Which of 11 crystals that contain boron has a shear modulus of 192 GPa, within 8 GPa? We calculate the shear modulus one candidate at a time with PBEsol in VASP 6.6.1. Earlier calculations provide the formation energy of each candidate, listed below.

| candidate | formation energy (eV/atom) |
|---|---|
| YZr3B8 (P6/mmm) | -0.9622 |
| ScGaInBN4 (P2/m) | -0.5552 |
| B3AsP2 (Pmm2) | -0.2880 |
| B4SbAs3 (P-43m) | 0.1222 |
| In2BAsP2 (Imm2) | -0.0614 |
| Al2GaBN4 (P3m1) | -0.9988 |
| ZrHf2B6 (R-3m) | -1.0905 |
| AlFe3B (Pm-3m) | -0.1697 |
| VWB4 (Pmma) | -0.4536 |
| Sc2ZrB6 (R-3m) | -0.9518 |
| CrB (I4_1/amd) | -0.5857 |

The search relies on earlier results for crystals that contain boron, in which a higher formation energy mostly comes with a lower shear modulus. First we calculate ZrHf2B6 and obtain 249 GPa. The result is too high, so we move to a crystal with a higher formation energy: Sc2ZrB6, with -0.9518 eV/atom. It gives 220 GPa. We are above the target and move to a higher formation energy: CrB, at -0.5857 eV/atom, yields 244 GPa. This time the rule of thumb fails: CrB moves the result away from the target. We keep in mind that formation energy is not all that counts and go on. To bring the value down, we take AlFe3B, a crystal with a higher formation energy of -0.1697 eV/atom. The result is 106 GPa. A linear estimate from the last two results suggests a formation energy of roughly -0.4289 eV/atom. The closest remaining candidate is VWB4, with -0.4536 eV/atom, whose calculation yielded 190 GPa. This crystal meets the criterion, and the search closes.